### Transverse strain of SrLi4Se2I2 (P4/mmm) as a function of strain along [110] under uniaxial stress

The task is to find the strain along [110] under uniaxial stress at which the transverse strain of SrLi4Se2I2 (P4/mmm) reaches 0.27 %, within 0.05 %. PBEsol calculations in GPAW provide the answer. The setup permits calculations at -2, -1, +1 and +2 % and at no other settings.

We start at -2 % and obtain 0.54 %.

The current result is too high, and a crystal that is stretched in one direction usually shrinks across it. The search therefore tries -1 % next and obtains 0.27 %. The result lies within the tolerance, which ends the search after two runs.